### Screening crystals that contain indium for a given value of minimum direct gap

The minimum direct gap of 12 crystals that contain indium is calculated one by one with r2SCAN+rVV10 in the unnamed code until one comes within 0.1 eV of 0.9 eV. For every candidate, the mean atomic mass is known in advance. The values are as follows.

```
candidate   structure  mean atomic mass (u)
YIn2N3          P-3m1                    60
AlInP2            R3m                    51
InS          P6_3/mmc                    73
GaInSeS         P-6m2                    74
Sc2Ga5InN8      P-42m                    42
GaInAs2         P-4m2                    84
LaGaIn2O6          R3                    53
GaIn3Se3S          Pm                    85
InAgS2         Pna2_1                    72
TaInPb2O6      P4/mmm                    81
InS               R3m                    73
InHO             Fddd                    44
```

Since earlier results for crystals that contain indium show that those with a higher mean atomic mass mostly have a smaller minimum direct gap, the mean atomic mass of each candidate offered a guide to where its minimum direct gap would lie.

1. The first result is that of GaInSeS: 1.2 eV.
2. This is too high, so a crystal with a higher mean atomic mass is next: TaInPb2O6, whose mean atomic mass is 81 u. It gives 2.7 eV.
3. With TaInPb2O6, the result moved in the wrong direction, so the mean atomic mass does not fully determine the outcome. The search continues from here. With the value too high, a candidate with a higher mean atomic mass follows. GaIn3Se3S, whose mean atomic mass is 85 u, gives 0.9 eV.

The search ends here, as this crystal is the one that was looked for.